**Search among crystals of space group Immm for a specified formation energy**

This memo reports a search among 9 crystals of space group Immm for one with a formation energy of -1.2794 eV/atom, to within 0.0200 eV/atom. Candidates are calculated one after another with r2SCAN using the unnamed code. Earlier calculations give the mean nearest-neighbour distance for every candidate, as listed below.

| candidate | mean nearest-neighbour distance (Å) |
|---|---|
| Pd2Mo | 2.7236 |
| Li9SbAs2 | 2.6690 |
| TiPd2 | 2.6754 |
| TaPd2 | 2.7712 |
| Li9Sb2As | 2.6938 |
| NbPd2 | 2.7955 |
| Li9BiSb2 | 2.8411 |
| Ti3VS8 | 2.3506 |
| TiV3S8 | 2.2910 |

Among crystals of space group Immm, a larger mean nearest-neighbour distance has mostly gone with a higher formation energy in earlier results, and the search uses this as a guide.

Li9Sb2As was calculated first and gives -0.7480 eV/atom. Too high. Moving to a smaller mean nearest-neighbour distance, the next candidate is Ti3VS8 (2.3506 Å), which gives -1.2770 eV/atom. That matches the target of -1.2794 eV/atom, and the search ends after two runs.